In this example we wanted to know at which thickness of a film with (11-20) faces the work function of Re3N (P-6m2) reached 4.94 eV, within 0.01 eV. We answered this with rev-vdW-DF2 calculations in CP2K 2026.2. Before these calculations, the crystal structures had been relaxed with PBEsol. We could only run calculations at 4.2, 5.6, 7 and 8.4 Å, so we limited the search to these settings.

We started at 4.2 Å and got 4.84 eV.

We had started at one end of the range, and the result there was already too low. Because no setting lay further out on that side, the search could only continue in the other direction. The next run used 7 Å and returned 5.06 eV.

With the target between the results at 4.2 Å and 7 Å, we chose 5.6 Å as the next setting. It gave 4.94 eV.

This was within the tolerance, so the search stopped here.